Aim: to find which of 11 crystals of space group C2/m has a band gap of 1.6 eV, within 0.2 eV. The band gap is calculated with PBEsol in Quantum ESPRESSO, one candidate at a time. Structural relaxation preceded these calculations and was done with PBE. Already available for all candidates is the mean atomic mass, tabulated below.

\begin{tabular}{lr}
\hline
candidate & mean atomic mass (u) \\
\hline
V2Zn2O7 & 31.3 \\
Y2Si2O7 & 31.5 \\
TaSbO5 & 54.7 \\
YSc2N3 & 36.8 \\
SiGe & 50.4 \\
Zn2P2O7 & 27.7 \\
Ni5S8 & 42.3 \\
In3Ag5O4 & 79.0 \\
Al2O3 & 20.4 \\
Na2RuO3 & 32.5 \\
W3MoSi6Ge2 & 80.1 \\
\hline
\end{tabular}

Within crystals of space group C2/m, the mean atomic mass and the band gap have so far tended to move in opposite directions, those with a higher mean atomic mass mostly having a smaller band gap. This informs the selection. The calculation of In3Ag5O4, as first candidate, yields 0.0 eV. Too low. Moving to a lower mean atomic mass, the search takes TaSbO5, whose mean atomic mass is 54.7 u, and obtains 1.7 eV. This is the crystal that was sought, and the search ends.